### Target volume per atom for Ga5As4P (R3m): search over biaxial strain in the (0001) plane

The biaxial strain in the (0001) plane is sought at which Ga5As4P (R3m) has a volume per atom of 23.91 Å³, to within 0.05 Å³. The volume per atom is calculated with PBE using VASP. Runs can be performed at -1, 0, +1 and +2 %, and at no other setting.

The search starts at 0 %, with a result of 23.14 Å³. It is known that stretching a crystal usually gives it more volume. As the value was too low, the search moved to +1 %, and the result was 23.51 Å³. Linear estimation from the last two runs places the target near +2.1 %. The closest available setting, +2 %, gives 23.88 Å³. This lies within the tolerance of the target value, and the search ends here.

The runs described above are given in the table below in chronological order.

```
strain (%)	volume per atom (Å³)
0	23.14
1	23.51
2	23.88
```